Crystals of four elements: search by formation energy

Which of the 10 crystals of four elements has a formation energy of -0.41 eV/atom, to within 0.10 eV/atom? Calculations with r2SCAN in the unnamed code answer this, taking one candidate at a time.

Known volume per atom of the candidates (earlier calculations):

```
candidate    structure  volume per atom (Å³)
Sc3Ta2N3O4       I-4m2                 12.35
Al2In2Sb3As       Imm2                 25.03
MgScTlAg         F-43m                 20.57
La2TiRuO6       P4/mmm                 12.31
TaAlMoC         P6_3mc                 13.76
ZrTi2WSi4        I-4m2                 16.89
SrLaCuO4          I4mm                 13.10
SrTi2PbO6         Amm2                 12.27
AlGaIn2Se6          Cm                 24.64
Sn3PbSe2S2      P4/mmm                 26.49
```

Earlier results for crystals of four elements show that those with a larger volume per atom mostly have a higher formation energy. This guides the choice of the next candidate. MgScTlAg is calculated first. Its formation energy is -0.28 eV/atom. The result exceeds the target. The next candidate has a smaller volume per atom: ZrTi2WSi4 (16.89 Å³), giving -0.24 eV/atom. Deviation: the result for ZrTi2WSi4 lies further from the target, although its volume per atom suggested otherwise. The volume per atom is not decisive by itself. The search is continued. Since the value lies above the target, TaAlMoC is chosen for its smaller volume per atom of 13.76 Å³. It yields -0.40 eV/atom. This crystal is the one sought, and the search ends after three runs.